The goal is the pressure at which SnGeSiC (Pmm2) has a lattice parameter c of 5.39 Å, to within 0.02 Å. Each run uses PBEsol in SIESTA 5.4.2. The available settings are 0, 5, 10 and 15 GPa. No others can be computed.

The first setting tried is 0 GPa. It yields 5.70 Å.

So far the result is too high. We know that pressure usually shortens the lattice parameters. That points to 10 GPa, which gives 5.38 Å.

This meets the target, 5.39 Å, within the tolerance. The search took two runs.